Screening films with (10-10) faces for a given ionisation energy

Among 12 films with (10-10) faces, we look for one with an ionisation energy of 4.43 eV, within 0.05 eV. Each candidate is calculated in turn with PBEsol in GPAW.

Previous calculations supply the following values of band gap:

| candidate | crystal structure | film | band gap (eV) |
|---|---|---|---|
| SiGe2Sn(10-10) | P6_3mc | 7.1 Å, H-capped | 0.687 |
| CuH(10-10) | wurtzite | 7.3 Å | 0.335 |
| PtTe2(10-10) | CdI2 type | 3.5 Å | 0.401 |
| LiSbTe2(10-10) | P-3m1 | 11.1 Å | 0.747 |
| Sn3Te2S(10-10) | P-3m1 | 7.5 Å | 0.461 |
| AlN(10-10) | wurtzite | 10.8 Å | 2.694 |
| AlSb(10-10) | wurtzite | 15.1 Å | 0.976 |
| Pb3Te2Se(10-10) | P-3m1 | 7.7 Å | 0.549 |
| CdSe(10-10) | wurtzite | 7.4 Å | 1.310 |
| Sc2GaInO6(10-10) | P-3m1 | 8.7 Å | 2.026 |
| CdHgS2(10-10) | P6_3mc | 7.2 Å | 0.817 |
| Ge3Sn(10-10) | P-3m1 | 10.8 Å, H-capped | 0.265 |

Previous work on films with (10-10) faces shows that their band gaps and ionisation energies mostly increase together, which guides the selection.

The first candidate is AlN(10-10), with an ionisation energy of 5.72 eV.

The result is above the target. We turn to CdSe(10-10), whose band gap is smaller at 1.310 eV, and obtain 5.69 eV.

Since the value exceeds the target, Ge3Sn(10-10) follows, with a smaller band gap of 0.265 eV. It yields 4.28 eV.

The last two results, joined by a straight line, reach the target at a band gap of about 0.376 eV. Next comes PtTe2(10-10), the closest left at 0.401 eV, which gives 4.68 eV.

Too high. The next candidate should have a smaller band gap, so we take CuH(10-10) (0.335 eV). Its result is 4.42 eV.

The search stops here, since this crystal meets the requirement. It took five runs.